TaWC2 (P4/mmm): the biaxial strain in the (100) plane at which a target volume per atom is reached

It is to be determined at which biaxial strain in the (100) plane a volume per atom of 10.99 Å³ ± 0.03 Å³ is obtained for TaWC2 (P4/mmm). PBE calculations are run in GPAW 26.7.0 for this. The runs are restricted to 0, +1.2, +2.4 and +3.6 %.

A first run at +3.6 % gives 11.36 Å³. Because stretching a crystal usually gives it more volume, a value that is too high indicates on which side the next setting should lie. The setting +1.2 % was taken and yielded 11.00 Å³. Since the tolerance is satisfied, the search stops at this point, after two runs.